**Searching crystals that contain tungsten for a chosen formation energy**

Among 10 crystals that contain tungsten, which has a formation energy of -0.4321 eV/atom? We accept a deviation of 0.0200 eV/atom. The formation energy comes from r2SCAN calculations in VASP, one candidate at a time.

Each candidate's mean nearest-neighbour distance, taken from earlier calculations:

```
candidate,structure,mean nearest-neighbour distance (Å)
Ta3WC2,P-3m1,2.17
Hf3WO8,C2/m,2.04
Zr2VW3Si3,Amm2,2.57
TaNb3W4,Cmmm,2.75
Zn3WN4,Pmn2_1,1.93
TiTaW2Si4,Pmm2,2.56
HfWTe2Se2,P2/m,2.65
NbWMo,Fmm2,2.73
TaW6,C2/m,2.74
Pt2W,I4/mmm,2.74
```

Earlier results for crystals that contain tungsten link the two properties: a larger mean nearest-neighbour distance usually means a higher formation energy. We use this to choose.

First comes Ta3WC2, with a result of -0.5544 eV/atom. The value is too low. Next comes Zr2VW3Si3, whose mean nearest-neighbour distance is larger, at 2.57 Å. It gives -0.4295 eV/atom. So this crystal is the one. The search took two runs.